**Identifying a crystal with the required Young's modulus from among crystals with the antifluorite structure**

The task is to find which of 14 crystals with the antifluorite structure has a Young's modulus of 101 GPa, to within 9 GPa. The Young's modulus is calculated for one candidate at a time with r2SCAN in VASP 6.6.1. The mean nearest-neighbour distance of each candidate is known from earlier calculations and is listed below.

| candidate | mean nearest-neighbour distance (Å) |
|---|---|
| Ga2Pd | 2.56 |
| Rh2Sb | 2.60 |
| Al2Co | 2.43 |
| Cd2C | 2.53 |
| Rh2Bi | 2.67 |
| K2Se | 3.33 |
| Cu2Ge | 2.44 |
| Rh2As | 2.47 |
| Mg2Cu | 2.70 |
| In2Au | 2.85 |
| Be2C | 1.87 |
| K2S | 3.21 |
| Al2Cu | 2.48 |
| Rh2P | 2.39 |

Past results for crystals with the antifluorite structure suggest that a larger mean nearest-neighbour distance mostly means a lower Young's modulus, and this is used to guide the search.

Rh2P was calculated first and gives 244 GPa. The value exceeds the target. We therefore moved to In2Au, whose mean nearest-neighbour distance is larger at 2.85 Å, and obtained 61 GPa. The straight line through the two latest results meets the target at a mean nearest-neighbour distance of about 2.75 Å. Among the remaining crystals Mg2Cu, with 2.70 Å, is closest, and its result is 37 GPa. The result for Mg2Cu moved away from the target, contrary to the rule of thumb, so the mean nearest-neighbour distance is not the only factor at work. Next comes Cd2C, chosen for its smaller mean nearest-neighbour distance of 2.53 Å because the last result was too low, and it yields 103 GPa. That matches the target of 101 GPa, so this is the crystal being looked for.